Target lattice parameter c for Si5Sn (P3m1): a scan over share of Sn replaced by C

This search looks for the share of Sn replaced by C that brings the lattice parameter c of Si5Sn (P3m1) to 9.6058 Å. A deviation of up to 0.0400 Å is accepted. All runs use GFN1-xTB in tblite. The set of possible settings was limited to 0, 25, 50 and 75 %.

A first calculation at 0 % returns 9.9880 Å. Since the first setting lies at one end of the range, a result that is too high leaves only one side open. The search moves to 25 %. This run gives 9.6086 Å. This value meets the target of 9.6058 Å within the tolerance. The search is complete.